The question here is at which biaxial strain in the (110) plane the strain normal to the plane of V3Co (Pm-3n) reaches 0.9 %, within 0.2 %, and we answer it with r2SCAN calculations in the unnamed plane-wave code. Only the settings -2, -1, +1 and +2 % are available for runs, so the search is limited to these.

A first run at +2 % comes out at -1.6 %. Our current value is too low. Physics points the way here: a crystal that is stretched in a plane usually gets thinner across it. Following that, we moved to -1 % and obtained 0.8 %. This meets the tolerance, and the search is finished.